## Adjustment of strain along [1-100] under uniaxial stress to reach the required density of WMo3O8 (P-6m2)

For WMo3O8 (P-6m2), the strain along [1-100] under uniaxial stress is varied until the density equals 7.261 g/cm³ within 0.007 g/cm³. Each run is a rev-vdW-DF2 calculation in VASP. Runs are available only at the following settings: -2, -1, 0, +1 and +2 %.

The search starts at 0 %, which gives 7.228 g/cm³. Status: too low. Because stretching a crystal usually lowers its density, the search moves to -1 %, which yields 7.262 g/cm³. The target of 7.261 g/cm³ is met within tolerance, and the search stops here. Interpolation between the runs puts exactly 7.261 g/cm³ at about -0.97 %.